**Search among crystals that contain arsenic for a crystal with a specified minimum direct gap**

To identify a crystal with a minimum direct gap of 2.6 eV (tolerance 0.1 eV) among 12 crystals that contain arsenic, r2SCAN+D3(BJ) calculations were run in VASP for one candidate at a time. The geometries used here were taken from earlier relaxations with r2SCAN.

The following table gives the mean atomic mass of each candidate, which was available beforehand.

```
candidate	mean atomic mass (u)
MgPbAsP (I2_12_12_1)	84.35
In5As4P (R3m)	90.48
Ga3In2As4P (R3m)	76.95
Ga6SbAs2P3 (Cm)	65.24
ZnSnAsP (Pmm2)	72.50
NaAsBrN (R3m)	47.96
Al5In2As6P (Cm)	60.36
AlGaIn4As6 (Cm)	83.79
Ga5As4P (R3m)	67.93
In3As2P (Pmm2)	87.55
Al5As4P (R3m)	46.56
B2SbAs (Pm)	54.58
```

The choice was guided by earlier results for crystals that contain arsenic, in which a higher mean atomic mass mostly went with a smaller minimum direct gap.

The initial candidate, ZnSnAsP, gave a minimum direct gap of 0.4 eV. The next candidate, NaAsBrN, was chosen for its lower mean atomic mass of 47.96 u, because the previous value was too low. It gave 1.7 eV. The value was below the target. A crystal with a lower mean atomic mass, Al5As4P at 46.56 u, was calculated next and yielded 2.6 eV. This matched the target of 2.6 eV within the tolerance, so this crystal was the one being looked for.